Finding the shear strain between [1-100] and [11-20] that gives CoPtO2 (R-3m) a wanted mean nearest-neighbour distance

For CoPtO2 (R-3m), we search for the shear strain between [1-100] and [11-20] that yields a mean nearest-neighbour distance of 1.928 Å, allowing a deviation of 0.001 Å. Each trial is a calculation with rev-vdW-DF2 in CP2K. A run is possible at each of 0, +1.5, +3 and +4.5 %, and these are the only settings we can use.

The first run, at 0 %, gives 1.933 Å.

The first run already used a setting at one end of the available range, and its value came out too high. Only settings on one side of it are therefore left to try, so the search moves on to +3 %, which gives 1.928 Å.

Since this is within the tolerance, no further runs are needed, and the search ends after two runs.